**Biaxial strain in the (100) plane as a control on the volume per atom of ZnCdSi2As4 (I-4)**

At which biaxial strain in the (100) plane would the volume per atom of ZnCdSi2As4 (I-4) come to 22.67 Å³, within 0.03 Å³? We answered this with PBEsol runs in the unnamed plane-wave code. Runs were possible only at -1, 0, +1 and +2 %.

The first run, at -1 %, gave 22.23 Å³. The result so far was too low. It is known that stretching a crystal usually gives it more volume, so 0 % was chosen next and gave 22.46 Å³. A straight line through the last two runs reached the target at about +0.9 %. The nearest available setting was +1 %, which gave 22.68 Å³. That result lay close enough to the target of 22.67 Å³, so no further runs were made.